Target: a mean nearest-neighbour distance of 2.6766 Å for BaO (NiAs type), within 0.0030 Å. Parameter: biaxial strain in the (10-10) plane. Method: HSE06 in VASP. Settings other than -3, -2, -1 and 0 % cannot be run.

A first calculation at 0 % yields 2.7352 Å. So far the value is too high. It is known that stretching a crystal usually moves its atoms apart. The next setting is therefore −1 %, which gives 2.7150 Å. A linear estimate from the last two points puts the target near −2.9 %. The run at −3 %, the closest available setting, gives 2.6756 Å. This meets the target of 2.6766 Å within the tolerance, and the search stops here.